Among 9 crystals of two elements, we look for one whose elastic constant C44 equals 24.56 GPa, within 3.00 GPa, calculating one candidate after another with optB86b-vdW in VASP. The following table lists the mean nearest-neighbour distance for each candidate, taken from earlier calculations.

```
candidate             mean nearest-neighbour distance (Å)
ScAl3 (Cu3Au type)                                 2.8925
ScGa3 (Cu3Au type)                                 2.8870
CdSe (zinc blende)                                 2.6627
Ga2Pt (antifluorite)                               2.5824
SnBi (rock salt)                                   3.1580
ScN (zinc blende)                                  2.1085
MnCo (CsCl type)                                   2.4473
CuPd (CsCl type)                                   2.5875
ScIn3 (Cu3Au type)                                 3.1764
```

Earlier results for crystals of two elements show that those with a larger mean nearest-neighbour distance mostly have a lower elastic constant C44. This guides the choice of the next candidate.

We start with ScN, which gives 68.95 GPa. The result lies above the target. We move to a larger mean nearest-neighbour distance and take Ga2Pt (2.5824 Å), which yields 25.36 GPa. The search therefore ends with this crystal as the one sought.